PBE calculations in the unnamed code are used to find the share of As replaced by Sb at which GaB5As6 (Cm) has a formation energy of 0.206 eV/atom, to within 0.020 eV/atom. Runs are limited to 0, 33.3, 50, 83.3 and 100 %.

The first run, at 83.3 %, gives 0.341 eV/atom. The value is above the target, and the direction is not yet known. Second run at 100 % gives 0.378 eV/atom. From a linear estimate, the target lies at about 22 %. Running the nearest setting, 33.3 %: 0.201 eV/atom. That is near enough to 0.206 eV/atom, so the search ends after three runs.